Finding the share of Zn replaced by Mg that gives Zn3HgTe2S2 (Cm) a desired lattice parameter b

At which share of Zn replaced by Mg does the lattice parameter b of Zn3HgTe2S2 (Cm) come to 7.1574 Å, within 0.0100 Å? We settle this by calculations with PBEsol in VASP. Calculations are available only at the following settings: 0, 16.7, 66.7, 83.3 and 100 %.

The search opens with a run at 16.7 %, which gives 7.2151 Å. Being above the target, this result calls for a second run to find the trend. At 0 % we obtain 7.1547 Å. That is close enough to the target of 7.1574 Å, and the search stops. For reference, an interpolation between the runs gives about 0.7 % for exactly 7.1574 Å.